**Searching among crystals that contain sulfur for a crystal with a chosen formation energy**

Target for this search: a formation energy of -1.435 eV/atom, within 0.050 eV/atom, among 11 crystals that contain sulfur. Candidates are calculated in turn with PBEsol in VASP. The mean atomic mass is already known for each candidate and is listed below.

```
candidate,structure,mean atomic mass (u)
Sn4TeSe2S5,Cm,77
ScBS3,I-4m2,30
Zn3CdS2O2,Amm2,51
MgS,zinc blende,28
HgS,P6_3mc,116
Ga2HgS4,Aem2,67
AlIn3S4,Pm,62
Ba2Ni2S2OF2,I4/mmm,57
Ag3AuS2,Ibam,97
Cd4SnS6,Cc,69
Cd7Se2S5,R3m,79
```

In earlier results for crystals that contain sulfur, mean atomic mass and formation energy mostly rise together: a higher mean atomic mass goes with a higher formation energy. This guides the choice.

A first calculation on Cd7Se2S5 yields -0.596 eV/atom.

Since the result is above the target, Zn3CdS2O2 is chosen next for its lower mean atomic mass of 51 u. Its result is -1.003 eV/atom.

Since the result is too high, ScBS3 is chosen next for its lower mean atomic mass of 30 u, and it gives -0.958 eV/atom.

Against the rule of thumb, ScBS3 lands further from the target, which shows that mean atomic mass alone does not decide. The search continues. Since the result is above the target, MgS is chosen next for its lower mean atomic mass of 28 u. Its result is -1.413 eV/atom.

The search is complete after four runs, since this crystal meets the target.